Candidates for a given density of states near the Fermi level among crystals of space group Fmm2 that contain silicon

The question addressed is which of 9 crystals of space group Fmm2 that contain silicon has a density of states near the Fermi level of 0.96 states/eV per atom, within 0.02 states/eV per atom. The density of states near the Fermi level is calculated one candidate at a time with r2SCAN+SOC in the unnamed code.

Each candidate is listed below with its mean atomic mass, which was known beforehand.

| candidate | mean atomic mass (u) |
|---|---|
| ZrTa3Si2 | 115.0 |
| V3MoSi2 | 50.8 |
| ZrTa2MoSi2 | 100.9 |
| Zr3WSi2 | 85.6 |
| HfTa3Si2 | 129.6 |
| V3WSi2 | 65.5 |
| Zr3MoSi2 | 71.0 |
| TiTa3Si2 | 107.8 |
| Ta3MoSi2 | 115.8 |

In choosing candidates, use is made of earlier results for crystals of space group Fmm2 that contain silicon, in which a lower density of states near the Fermi level was mostly found where the mean atomic mass was higher.

A first calculation was made for ZrTa2MoSi2, giving 0.57 states/eV per atom. Since the result was too low, V3MoSi2 was chosen next for its lower mean atomic mass of 50.8 u. A value of 0.97 states/eV per atom was obtained. This is the crystal that was looked for, and no further candidates are examined. In total, two runs were required.